We want to find the biaxial strain in the (0001) plane at which the band gap of Pb2SeS (R-3m) comes to 0.544 eV, to within 0.007 eV, using r2SCAN calculations in VASP. The available settings are 0, +0.5, +1 and +1.5 %, and any answer must come from this list.

At +1 %, the starting point, the result is 0.595 eV.

Too high, and with one run we do not know in which direction to change the setting. The second run, at 0 %, gives 0.683 eV.

A linear estimate from the two most recent runs gives about +1.58 %. The nearest available setting is +1.5 %, which yields 0.547 eV.

This lies close enough to the target value of 0.544 eV, so no further runs are needed.